The aim is to find the strain along [010] under uniaxial stress at which NbRuO4 (Cmmm) attains a uniaxial stress of -4.999 GPa, to within 0.900 GPa. Calculations with PBEsol in Quantum ESPRESSO provide the answer. Runs are available at -2.4, -1.2, +1.2 and +2.4 % and at no other settings.

At -2.4 %, the first calculation yields -9.969 GPa.
The search now has a value that is too low. Because more stretching needs more tensile stress, it turns to -1.2 %, and this run produces -4.818 GPa.
The search ends at -1.2 %, where -4.818 GPa meets the target after two runs.
Interpolating between the runs, we expect exactly -4.999 GPa at about -1.24 %.